# Search for the pressure that gives W4SeS7 (P3m1) the wanted minimum direct gap

For W4SeS7 (P3m1), the pressure was sought at which the calculated minimum direct gap equals 1.515 eV within 0.005 eV. All runs used TASK in GPAW. Structural relaxation had been carried out separately with PBE+D3(BJ), prior to the calculations reported here. Only the settings 0, 0.5, 1 and 2 GPa were accessible in the calculations.

At 2 GPa, the initial value is 1.599 eV.
Here the opening run sat at a limit of the range and came out too high. The search therefore turns to the remaining side, where 0.5 GPa gives 1.530 eV.
Next, 0 GPa is chosen as the available setting nearest to 0.17 GPa, where a straight line through the last two results meets the target. It gives 1.506 eV.
Between the adjacent settings 0 GPa and 0.5 GPa the results enclose 1.515 eV without either lying within the tolerance. A linear estimate between them gives about 0.19 GPa. The closest of the computed results is 1.506 eV, obtained for 0 GPa.